# Tuning the volume per atom of CuPt (R-3m) by strain along [0001] under uniaxial stress

Target: a volume per atom of 14.259 Å³ for CuPt (R-3m), within 0.020 Å³. Setting varied: strain along [0001] under uniaxial stress. Method: SevenNet-0 in SevenNet. Values are available at 0, +1.5, +3 and +4.5 %. Other settings have no entries.

The first run, at 0 %, gives 14.041 Å³. So far the result is too low. We know that stretching a crystal usually gives it more volume. This points to +1.5 %, which gives 14.139 Å³. A straight line through the last two runs reaches the target at about +3.3 %. The nearest available setting is +3 %. It gives 14.245 Å³. The target is met within the tolerance. The search ends after three runs.